**Density of states near the Fermi level among crystals that contain titanium**

Among 13 crystals that contain titanium, which one has a density of states near the Fermi level of 0.797 states/eV per atom, within 0.060 states/eV per atom? Calculations with AM05 in VASP 6.6.1 check one candidate at a time.

We already have the mean nearest-neighbour distance of each candidate from earlier calculations. They are listed below.

```json
[
  {"candidate": "TiOs (CsCl type)", "mean nearest-neighbour distance (Å)": 2.647},
  {"candidate": "TiPtSi2 (Pmmm)", "mean nearest-neighbour distance (Å)": 2.602},
  {"candidate": "TiNb2CN2 (Amm2)", "mean nearest-neighbour distance (Å)": 2.197},
  {"candidate": "TiRu2Mo (P4/mmm)", "mean nearest-neighbour distance (Å)": 2.615},
  {"candidate": "Hf3TiN4 (Pm-3m)", "mean nearest-neighbour distance (Å)": 2.215},
  {"candidate": "TiNbCN (R3m)", "mean nearest-neighbour distance (Å)": 2.147},
  {"candidate": "TiAu (CsCl type)", "mean nearest-neighbour distance (Å)": 2.783},
  {"candidate": "HfTiCN (P4/mmm)", "mean nearest-neighbour distance (Å)": 2.196},
  {"candidate": "TiAl (P4/mmm)", "mean nearest-neighbour distance (Å)": 2.798},
  {"candidate": "TiPdGe (P4/nmm)", "mean nearest-neighbour distance (Å)": 2.562},
  {"candidate": "Ti2SiGe (Immm)", "mean nearest-neighbour distance (Å)": 2.605},
  {"candidate": "TiIrRuGe (P4mm)", "mean nearest-neighbour distance (Å)": 2.616},
  {"candidate": "HfTi3 (P4/mmm)", "mean nearest-neighbour distance (Å)": 2.882}
]
```

Earlier results for crystals that contain titanium help here. In these, the density of states near the Fermi level is mostly higher when the mean nearest-neighbour distance is larger.

The calculation for TiRu2Mo comes first. It gives a density of states near the Fermi level of 0.730 states/eV per atom. Below the target. The next candidate, TiIrRuGe, has a larger mean nearest-neighbour distance of 2.616 Å. It gives 0.765 states/eV per atom. So this is the crystal we wanted. It meets 0.797 states/eV per atom.